The task is to find the biaxial strain in the (001) plane at which ZrN (rock salt) has a Fermi velocity of 10.570 ×10⁵ m/s, within 0.004 ×10⁵ m/s, using r2SCAN in the unnamed plane-wave code. The choice is limited to -2.25, -1.5, -0.75 and 0 %, since runs are possible only there.

At 0 %, the first run gives 10.503 ×10⁵ m/s. Too low at the end of the range: the first run leaves only one side to search. Running -1.5 % next gives 10.570 ×10⁵ m/s. That lies close enough to the target of 10.570 ×10⁵ m/s, and the search stops here.